### Lattice parameter a of crystals of space group P3m1 that contain bromine: search for a target value

Target: a lattice parameter a of 4.46 Å, within 0.02 Å. Candidates: 8 crystals of space group P3m1 that contain bromine. Method: r2SCAN+D3(BJ) in GPAW 26.7.0, one candidate per run.

The table below gives the mean atomic mass for each candidate.

```
candidate  mean atomic mass (u)
Zn2BrCl3                  52.84
SnAsBr                    91.18
Mg2BrCl3                  39.14
SnPBr                     76.53
SnSbBr                   106.79
Ca2BrCl3                  44.40
Zn2PBr                    60.41
SnBiBr                   135.86
```

Earlier results show that lattice parameters a of crystals of space group P3m1 that contain bromine mostly rise with their mean atomic masses. The choice of candidates follows this.

The search starts with Mg2BrCl3, which gives 3.67 Å.

The result falls short of the target. The next candidate has a higher mean atomic mass: SnBiBr (135.86 u), which gives 4.47 Å.

This is the required crystal. The search is complete after two runs.